Which strain along [1-100] under uniaxial stress gives GaInAsN (P3m1) a Fermi velocity of 3.95 ×10⁵ m/s, within 0.02 ×10⁵ m/s, is the question here, and calculations with PBEsol in Quantum ESPRESSO 7.5 settle it. We restrict the runs to 0, +1.2, +2.4 and +3.6 %, and no intermediate settings are computed.

The first run, at 0 %, gives 4.46 ×10⁵ m/s. With the first run at the edge of the range and its value too high, every remaining candidate lies on one side. The search turns to +2.4 % and obtains 3.99 ×10⁵ m/s.

The direction is right, but the step falls short. At +3.6 %, further along, we obtain 3.94 ×10⁵ m/s. That meets the target: at +3.6 %, the result is 3.94 ×10⁵ m/s, after three runs in all.